Which strain along [100] under uniaxial stress gives GaIn2Sb3 (Imm2) a density of 5.313 g/cm³, allowing 0.004 g/cm³? The answer comes from calculations with PET-OMat-S, run in UPET 0.3.1. Runs can only be done at 0, +1.2, +2.4 and +3.6 %. Nothing in between is available.

The search begins at 0 %, with a result of 5.369 g/cm³.

We know that stretching a crystal usually lowers its density. With the value so far too high, the next setting to try is +1.2 %. It gives 5.340 g/cm³.

The linear estimate from the last two runs puts the target near +2.3 %. We run at +2.4 %, the closest setting, and obtain 5.312 g/cm³.

This meets the tolerance, which ends the search after three runs.

The following table summarizes every run so far, in chronological order.

```
strain (%)  density (g/cm³)
0                     5.369
1.2                   5.340
2.4                   5.312
```